## Which share of Se replaced by S gives GeSnTeSe (R3m) the wanted volume per atom

The goal is to find the share of Se replaced by S at which the volume per atom of GeSnTeSe (R3m) comes to 25.8 Å³, give or take 0.1 Å³. The tool for this is LDA, run in SIESTA 5.4.2. The calculations could be run only at 0, 33.3, 66.7 and 100 %.

A first run at 66.7 % returns 25.3 Å³. Too low, then. One point alone does not reveal the direction, so the next run is at 33.3 %. It returns 25.8 Å³. It lies within the tolerance of the target. No further run is needed.